A wanted elastic constant C11 and where to find it among crystals that contain bismuth

Using MACE-MPA-0 in MACE, we calculate the elastic constant C11 of 9 crystals that contain bismuth one at a time until we find one that reaches 212 GPa within 7 GPa.

Before starting, we list the formation energy of each candidate, which is known from earlier calculations.

```
candidate,formation energy (eV/atom)
CuGeBiSe (R3m),-0.052
Y2Mg3Bi4 (P-43m),-0.278
In3BiO6 (R3),-1.610
TiAlBi2O6 (R3),-2.195
V2MnCoBi2 (R3m),0.316
Ce2AlBiO6 (P4/mmm),-2.397
TaSi2BiO8 (I-4m2),-2.532
MgGeBiN (P3m1),-0.125
ZnPbBi2O6 (R3),-1.277
```

For crystals that contain bismuth, earlier results suggest that the formation energy and the elastic constant C11 tend to move in opposite directions: a higher formation energy mostly comes with a lower elastic constant C11. This helps us choose among the candidates.

1. We start with CuGeBiSe, whose elastic constant C11 comes out as 74 GPa.
2. Since the value is too low, the search turns to a lower formation energy, choosing TiAlBi2O6 (-2.195 eV/atom). It gives 210 GPa.

The search ends with TiAlBi2O6, whose value of 210 GPa meets the target after two runs.